# Reaching a chosen lattice parameter a in TiW2MoO8 (Cm) by adjusting share of O replaced by N

At which share of O replaced by N does the lattice parameter a of TiW2MoO8 (Cm) reach 9.7730 Å, within 0.0100 Å? To answer this, calculations with PET-OMAD-S in UPET are run at several settings. In answering it, we can draw only on calculations at 0, 4.17, 6.25 and 12.5 %, the settings at which runs are possible.

The first run, at 12.5 %, gives 9.8980 Å.

The first run already used a setting at one end of the available range, and its value came out too high. Only settings on one side of it are therefore left to try, so the search moves on to 4.17 %, which gives 9.7724 Å.

The target is met at 4.17 %, where the result is 9.7724 Å. This took two runs.